### FeCo3 (Pmm2): the biaxial strain in the (001) plane required for a prescribed in-plane stress

For FeCo3 (Pmm2), we searched for the biaxial strain in the (001) plane yielding an in-plane stress of -1.97 GPa within 0.30 GPa, with each run calculated at the PBEsol level in SIESTA. Runs can be carried out only at -1, -0.5, +0.5 and +1 %, with no intermediate settings.

We began at +1 %, which yields 3.23 GPa. So far the value is too high. It is known that more stretching needs more tensile stress, and the search therefore continues with -0.5 %, for which we obtain -1.90 GPa. With this result inside the tolerance, the search stops, having taken two runs in total.